## Finding the thickness of a film with (10-10) faces that gives Al2Ru (CdI2 type) a target work function

This search asks at which thickness of a film with (10-10) faces the work function of Al2Ru (CdI2 type) reaches 4.463 eV, within 0.007 eV. PBEsol calculations in VASP answer it. For this question, the data set offers runs at 4.9, 9.9, 14.8 and 19.8 Å and nowhere else.

We start at 9.9 Å and obtain 4.348 eV. That is too low, and one run does not show which way to go, so a second run follows at 14.8 Å. It gives 4.338 eV. That step points the wrong way, so we try 4.9 Å, on the other side, and obtain 4.460 eV. This lies within the tolerance, so the search stops.